Goal: among 12 crystals of two elements, one with a mean nearest-neighbour distance of 2.639 Å, within 0.030 Å. The mean nearest-neighbour distance is calculated per candidate with HSE06 in the unnamed code. For guidance we use the mean atomic mass, which is known for all candidates:

```
candidate,structure,mean atomic mass (u)
MnFe7,Fm-3m,56
VCo,CsCl type,55
WO3,ReO3 type,58
SnSb,rock salt,120
TeO3,R-3c,44
Al2Co,antifluorite,38
CoGe2,rutile,68
Ni5Sn,R32,69
Ta5Mo3,P4/mmm,149
PtSe2,Pa-3,118
Rh5Mo,P-62m,102
In2Ir,I4/mcm,141
```

Among crystals of two elements, a higher mean atomic mass has mostly gone with a larger mean nearest-neighbour distance in earlier results. The search uses this to choose candidates. For Ta5Mo3, the first candidate, the calculation gives 2.754 Å. We need a lower value and therefore a lower mean atomic mass. The next candidate, In2Ir (141 u), yields 2.769 Å. The result for In2Ir moved away from the target, against the rule of thumb. The mean atomic mass is therefore not all that counts, and the search goes on. We need a lower value and therefore a lower mean atomic mass. The next candidate, SnSb (120 u), yields 3.057 Å. The rule of thumb fails for SnSb, whose result moved away from the target. Since the mean atomic mass is not the only factor, we keep searching. We need a lower value and therefore a lower mean atomic mass. The next candidate, Ni5Sn (69 u), yields 2.518 Å. This is too low, so the next candidate has a higher mean atomic mass: Rh5Mo, with 102 u. It gives 2.657 Å. The search ends with this crystal, which meets the target after five runs.